The question here is which of 13 crystals that contain gallium has a band gap of 4.48 eV to within 0.10 eV. We calculate the band gap candidate by candidate with HSE06, using PySCF. Structural relaxation was carried out separately, with PBE, ahead of these calculations.

For guidance we list the known mean atomic mass of each candidate:

<table>
<tr><th>candidate</th><th>structure</th><th>mean atomic mass (u)</th></tr>
<tr><td>Ga3SbAs2</td><td>P3m1</td><td>80.13</td></tr>
<tr><td>AlGa2As3</td><td>P3m1</td><td>65.20</td></tr>
<tr><td>GaInSb2</td><td>P-4m2</td><td>107.02</td></tr>
<tr><td>AlGaIn2Sb4</td><td>P-4m2</td><td>101.67</td></tr>
<tr><td>GaInN2</td><td>P3m1</td><td>53.14</td></tr>
<tr><td>GaAl3N4</td><td>Pmm2</td><td>25.84</td></tr>
<tr><td>GaN</td><td>zinc blende</td><td>41.87</td></tr>
<tr><td>GaInSbAs</td><td>P3m1</td><td>95.31</td></tr>
<tr><td>ScAlGaBP4</td><td>Pm</td><td>34.55</td></tr>
<tr><td>GaTlTe2</td><td>I4/mcm</td><td>132.33</td></tr>
<tr><td>Ga3AsP2</td><td>P3m1</td><td>57.67</td></tr>
<tr><td>AlGaInAs3</td><td>P3m1</td><td>72.72</td></tr>
<tr><td>GaInAsP</td><td>Pmm2</td><td>72.61</td></tr>
</table>

We are guided by earlier results for crystals that contain gallium, in which a higher mean atomic mass mostly came with a smaller band gap.

1. For ScAlGaBP4, the first candidate, we obtain 1.40 eV.
2. This is too low, so we turn to a crystal with a lower mean atomic mass: GaAl3N4, whose mean atomic mass is 25.84 u. It gives 4.44 eV.

The result falls within the tolerance, so this is the crystal the search was after.